Among 12 crystals that contain lithium, one with an elastic constant C11 of 55.66 GPa is sought. The tolerance is 4.00 GPa. Candidates are calculated one after the other with LDA in GPAW.

Earlier calculations supply the mean nearest-neighbour distance. The table gives it for every candidate.

| candidate | mean nearest-neighbour distance (Å) |
|---|---|
| LiAlGe (half-Heusler) | 2.560 |
| LiAlSn (half-Heusler) | 2.735 |
| LiMgRhSn (F-43m) | 2.721 |
| CaLi2 (cubic Laves) | 3.186 |
| NaLiSe (P4/nmm) | 2.646 |
| Li3Au (Fm-3m) | 2.656 |
| Li2InAu (F-43m) | 2.753 |
| LiIn (CsCl type) | 2.850 |
| LiAlSi (half-Heusler) | 2.536 |
| LiAlTe2 (R-3m) | 2.807 |
| Li2AgAu (Heusler) | 2.633 |
| Li3Bi (Fm-3m) | 2.840 |

Among crystals that contain lithium, a larger mean nearest-neighbour distance mostly goes with a lower elastic constant C11. Earlier results show this. The choice of candidate follows from it.

The search starts with Li2InAu. The result is 82.19 GPa.

That is too high. The next candidate has a larger mean nearest-neighbour distance. It is LiIn, with a mean nearest-neighbour distance of 2.850 Å. It gives 55.15 GPa.

It matches the target of 55.66 GPa. The search stops after two runs.